We seek the biaxial strain in the (11-20) plane at which the mean nearest-neighbour distance of SnPb2Se2S (P3m1) comes to 2.9822 Å, within 0.0030 Å. Each run is a calculation with PBE in VASP 6.6.1. Calculations can be run only at the settings -2.4, -1.6, -0.8 and 0 %.

At 0 %, the calculation yields 2.9985 Å.

The value so far is too high. It is known that stretching a crystal usually moves its atoms apart. The next setting is therefore −0.8 %, on the side this points to. It gives 2.9827 Å.

This lies within the tolerance. The search ends here.